### Matching a wanted elastic constant C11 among crystals of two elements

Our task is to find, among 12 crystals of two elements, a crystal whose elastic constant C11 is 52.1 GPa, within 8.0 GPa. Each candidate is calculated in turn with PBE+rVV10L, using VASP.

For each candidate, the table lists the mean nearest-neighbour distance from earlier calculations.

| candidate | mean nearest-neighbour distance (Å) |
|---|---|
| MoSe2 (R3m) | 2.54 |
| CdSe (wurtzite) | 2.67 |
| TiN (rock salt) | 2.12 |
| SnC (zinc blende) | 2.20 |
| GaP (zinc blende) | 2.37 |
| CdTe (wurtzite) | 2.84 |
| GaN (zinc blende) | 1.96 |
| MgCl2 (CdI2 type) | 2.51 |
| GaSb (zinc blende) | 2.68 |
| InSb (zinc blende) | 2.86 |
| InAs (rock salt) | 2.86 |
| CdS (wurtzite) | 2.55 |

Among crystals of two elements, a larger mean nearest-neighbour distance has mostly gone together with a lower elastic constant C11 in earlier results, and this guides our choice. Our first candidate, GaSb, has an elastic constant C11 of 73.8 GPa. The value lies above the target. Moving to a larger mean nearest-neighbour distance, we calculate CdTe, whose mean nearest-neighbour distance is 2.84 Å, and get 54.6 GPa. This crystal meets the requirement, which completes the search.